**The mean nearest-neighbour distance of TiH2 (I4/mmm) as a function of biaxial strain in the (001) plane**

At what biaxial strain in the (001) plane does TiH2 (I4/mmm) attain a mean nearest-neighbour distance of 1.8938 Å, to within 0.0006 Å? Calculations with PBEsol in VASP are used to answer this. Within this study, a crystal can be evaluated at -1.6, -0.8, 0, +0.8 and +1.6 % only.

At -1.6 %, the initial calculation yields 1.8915 Å.

The result up to this point is too low. Given that stretching a crystal usually moves its atoms apart, the setting -0.8 % is examined next. It gives 1.8924 Å.

A linear estimate from the last two runs places the target near +0.44 %. The closest setting available is +0.8 %, which yields 1.8999 Å.

The target lies between the results at -0.8 % and +0.8 %, so the next run is made at 0 %, between the two. It gives 1.8955 Å.

The adjacent settings -0.8 % and 0 % enclose the target of 1.8938 Å between their results, and no further setting lies between them. Neither result is within the tolerance. The closest result is that of -0.8 %, 1.8924 Å, and a straight line between the two reaches the target near -0.44 %.